The goal is an ionisation energy of 6.2 eV, within 0.2 eV. There are 17 films with (110) faces to choose from, and each is calculated with PBE0@PBE in GPAW only when needed. Before these calculations, the structures had been relaxed with another method, PBEsol. From earlier calculations, the band gap is already known for each candidate:

```
candidate      crystal structure                     film  band gap (eV)
K2PtCl6(110)               Fm-3m                   13.7 Å          3.935
CaSO4(110)                 F-43m                    6.0 Å          7.638
Pb3SeS2(110)              I4/mmm                    6.0 Å          2.626
CdF2(110)               fluorite                    3.8 Å          6.173
GaN(110)             zinc blende                    6.4 Å          3.527
SiTe2(110)                 I-42d                   20.0 Å          2.174
RbBr(110)              CsCl type                    8.6 Å          5.505
InAs(110)                      –  11 Å, As at the surface          1.765
MgWO4(110)              I4_1/amd                    7.1 Å          6.280
Cs2PtBr6(110)              Fm-3m                   11.3 Å          3.110
Na2BrCl(110)              P4/mmm                    5.8 Å          6.680
SiS2(110)                  I-42d                   13.3 Å          4.263
In2TeS(110)               Pmn2_1                    7.8 Å          1.919
SiCO4(110)                C222_1                   13.3 Å          5.953
ZnS(110)             zinc blende                    9.5 Å          4.353
Si2N2O(110)               Cmc2_1                    4.7 Å          5.603
BAs(110)             zinc blende                   13.5 Å          1.712
```

For films with (110) faces, the band gap and the ionisation energy mostly rise together in earlier results, with a larger band gap going with a higher ionisation energy. The choice below follows this.

The first candidate is Si2N2O(110), with an ionisation energy of 8.1 eV. With the value above the target, Cs2PtBr6(110) is chosen for its smaller band gap of 3.110 eV. It yields 7.6 eV. Since the result is too high, we pick a crystal with a smaller band gap, namely BAs(110) (1.712 eV), and get 5.8 eV. Taking a straight line through the last two points, the target falls at a band gap of about 2.023 eV. Nearest among the rest is In2TeS(110) at 1.919 eV, giving 6.1 eV. The search among the candidates therefore ends with this crystal, whose result lies within the tolerance.